**AlGa5As6 (Cm): finding the biaxial strain in the (001) plane that gives a chosen strain normal to the plane**

We seek the biaxial strain in the (001) plane at which the strain normal to the plane of AlGa5As6 (Cm) comes to −0.33 %, within 0.07 %. Each run is a calculation with PBE in GPAW 26.7.0. The settings open to calculation are -1, -0.5, +0.5 and +1 %.

Starting at −0.5 %, we obtain 0.35 %. The value so far is too high. It is known that a crystal that is stretched in a plane usually gets thinner across it. The next setting is therefore +1 %, on the side this points to. It gives −0.70 %. By a linear estimate, the target lies at about +0.47 %. The closest setting we can use is +0.5 %, which gives −0.35 %. With this result the target is met within the tolerance. In total the search took three runs.